**Finding a crystal with a set electron affinity among films with (100) faces**

The search covers 14 films with (100) faces. Target: an electron affinity of 4.68 eV, within 0.10 eV. Each candidate is calculated in turn, with PBEsol in SIESTA 5.4.2. All crystal structures come from an earlier relaxation with PBE. Known values of the band gap, from earlier calculations, are as follows:

```
candidate        crystal structure                     film  band gap (eV)
ZnCd4Te5(100)                 Imm2                    6.9 Å          1.651
CaMgH4(100)                 P2_1/m                   11.5 Å          2.432
SiGeO4(100)                   P2_1                   13.2 Å          0.977
LiAgF2(100)                 Pmn2_1                    7.8 Å          1.201
In5AsP4(100)                  Imm2                    6.4 Å          0.658
ZrHfO4(100)                   Pmmn                    3.6 Å          3.634
Ge4Se5S3(100)                   C2                   10.2 Å          1.258
GaAlN2(100)                      –  10 Å, Al at the surface          2.365
AlIn2As2N(100)                Imm2                    5.8 Å          0.173
AlGaWO6(100)               P-42_1m                    6.9 Å          1.868
Si3Ge(100)                      C2         10.1 Å, H-capped          0.331
Al6Sb2AsP3(100)                 C2                   18.4 Å          0.685
Al5As2P3(100)                    –   8 Å, As at the surface          1.279
KLi2PS4(100)                 I-42m                   13.0 Å          2.461
```

Earlier results for films with (100) faces show a trend. Those with a larger band gap mostly have a smaller electron affinity. This guides the choice.

The search starts with SiGeO4(100). The result is 5.71 eV. The result exceeds the target. So the search moves to a larger band gap, picking GaAlN2(100) (2.365 eV). The result is 3.51 eV. A straight line through the last two results points to a band gap of roughly 1.627 eV. Among those left, ZnCd4Te5(100) is nearest with 1.651 eV. Its result is 3.61 eV. The value lies below the target. A candidate with a smaller band gap is needed. LiAgF2(100), at 1.201 eV, gives 4.71 eV. The result matches 4.68 eV. This crystal is the answer.